For NbW2Si3Ge3 (I4mm), the aim is a density of 9.541 g/cm³, within 0.020 g/cm³. The question is what biaxial strain in the (100) plane gets there, and PBEsol calculations in SIESTA answer it. Runs are possible at -2, -1, 0, +1 and +2 %, and at no other settings.

At 0 %, the starting point, the result is 9.662 g/cm³. It is well established that stretching a crystal usually lowers its density. Given that the current value is too high, +1 % is the natural next choice, and it yields 9.551 g/cm³. This lands close enough to the target of 9.541 g/cm³, and the search stops there.